### Finding the biaxial strain in its plane that gives GaSbBr6 (single layer) a target minimum direct gap

Which biaxial strain in its plane brings the minimum direct gap of GaSbBr6 (single layer) to 2.38 eV, within 0.01 eV? The answer is sought with PBE in VASP. Calculations are available only at the following settings: 0, +1.5, +3 and +6 %.

We start at 0 % and obtain 2.27 eV. Starting at an extreme setting gave a value below the target. The remaining candidates therefore all lie on one side, and +1.5 % is tried next. The result is 2.31 eV. From the last two runs, a linear estimate gives about +4.1 %. The closest available setting, +3 %, yields 2.34 eV. Drawing a straight line through the last two results puts the target near +5.0 %. At the nearest setting, +6 %, the result is 2.38 eV. This lies within the tolerance of the target, so the search ends after four runs.